At which biaxial strain in the (100) plane does the volume per atom of VNi2 (Immm) reach 10.55 Å³, within 0.01 Å³? We answer this with LDA calculations in CP2K. Keep in mind that runs exist for -1.5, -1, -0.5 and 0 % only.

The first run, at -1 %, gives 10.53 Å³.

At this point the result is too low, and stretching a crystal usually gives it more volume. The search therefore continues with -0.5 %, which yields 10.59 Å³.

None of the available settings works. The results for the neighbouring settings -1 % and -0.5 % lie on either side of 10.55 Å³, each outside the tolerance. The best we can offer is -1 %, at 10.53 Å³. A straight line between the two results gives about -0.83 % for the target.